Calculations with r2SCAN in the unnamed code are used to search 10 crystals of space group P3m1 for one with a shear modulus of 19 GPa, within 4 GPa. Only one candidate is calculated at a time.

Earlier calculations provide the mean nearest-neighbour distance for every candidate, as given in the following table.

| candidate | mean nearest-neighbour distance (Å) |
|---|---|
| AlNiRh | 2.47 |
| SiGe7 | 2.43 |
| InAlSb2 | 2.73 |
| AlB2SbAs2 | 2.21 |
| AgGaS2 | 2.44 |
| AlIn3Sb3N | 2.54 |
| Al2CuAg | 2.64 |
| Hf2TaC2N | 2.24 |
| MgCd5Se3S3 | 2.56 |
| ZrWC | 2.19 |

The selection is guided by earlier results for crystals of space group P3m1, in which a larger mean nearest-neighbour distance mostly accompanies a lower shear modulus. The search is begun with AlB2SbAs2, for which 72 GPa is obtained. A value above the target calls for a crystal with a larger mean nearest-neighbour distance. The choice falls on SiGe7 (2.43 Å), which yields 58 GPa. Since the result exceeds the target, the next candidate should have a larger mean nearest-neighbour distance. MgCd5Se3S3 is chosen (2.56 Å), and 16 GPa is obtained. This crystal is therefore the one sought, and the search is ended.